The question here is which of 12 crystals that contain antimony has a maximum zone-centre phonon frequency without LO shift of 792 cm⁻¹, within 20 cm⁻¹. The maximum zone-centre phonon frequency without LO shift is calculated with PBEsol in the unnamed code, one candidate at a time.

The following table lists the known mean atomic mass of each candidate.

```
candidate   structure  mean atomic mass (u)
Al5SbAs2P2       Imm2                  46.8
B7Sb2As2P3        R3m                  40.1
Ga3SbAsP         Imm2                  72.8
Al3Ga2Sb5          C2                  82.9
LaCrSbO        P4/nmm                  82.2
Li2NbSbO6         R-3                  32.5
Ta2NbSbO10       Pmm2                  52.6
Ga4SbAs2N        Pmm2                  70.6
Al5Sb3As2        Imm2                  65.0
AlGaSbP           R3m                  62.4
TaSbS2          P-6m2                  91.7
Al4Sb3As          R3m                  68.5
```

In earlier results for crystals that contain antimony, the maximum zone-centre phonon frequency without LO shift was mostly lower when the mean atomic mass was higher. The next candidate is chosen with this in mind.

1. For the first candidate, Al4Sb3As, the maximum zone-centre phonon frequency without LO shift comes out as 353 cm⁻¹.
2. Since the value falls short of the target, B7Sb2As2P3 was taken next because of its lower mean atomic mass of 40.1 u. The result is 794 cm⁻¹.

That is within tolerance: B7Sb2As2P3 gives 794 cm⁻¹. The search is finished after two runs.